# A target mean nearest-neighbour distance among crystals that contain indium

Here the search runs over 8 crystals that contain indium. The aim is a mean nearest-neighbour distance of 2.5040 Å, within 0.0100 Å, and each candidate is calculated separately with PBEsol in Quantum ESPRESSO.

Before any calculation, we have the mean atomic mass of each candidate, as listed below.

```
candidate     structure  mean atomic mass (u)
Al3InAu2           Fmm2                  98.3
In4CuAg            I422                 105.1
InAg3             Fm-3m                 109.6
Ga2In2SbAs2P       Pmm2                  84.0
In2O3            P3_121                  55.5
AlGaIn4Sb6           Cm                 107.2
GaInTe3        P6_3/mmc                 113.5
ScInSeS             R3m                  67.7
```

For crystals that contain indium, previous results indicate that the mean atomic mass and the mean nearest-neighbour distance tend to rise together, those with a higher mean atomic mass mostly having a larger mean nearest-neighbour distance. We use this to pick candidates.

Starting with AlGaIn4Sb6, we find a mean nearest-neighbour distance of 2.7225 Å.

Since the value is too high, the next candidate is Ga2In2SbAs2P, with a lower mean atomic mass of 84.0 u. Its result is 2.5020 Å.

This crystal satisfies the search, which ends here after two runs.